The task is to find the biaxial strain in the (001) plane that gives SiC (rock salt) a volume per atom of 8.45 Å³ within 0.02 Å³. Each run is a PBE calculation in Quantum ESPRESSO 7.5. Calculations can only be done at 0, +1, +2 and +3 %.

The first run is at 0 % and gives 8.34 Å³.

So far the value is too low. The next setting follows from the fact that stretching a crystal usually gives it more volume, which points to +2 %. Its result is 8.55 Å³.

Drawing a straight line through the last two results gives roughly +1.0 %. The next run is at +1 %, the nearest available setting, and gives 8.44 Å³.

That meets the target within the tolerance, and the search ends there.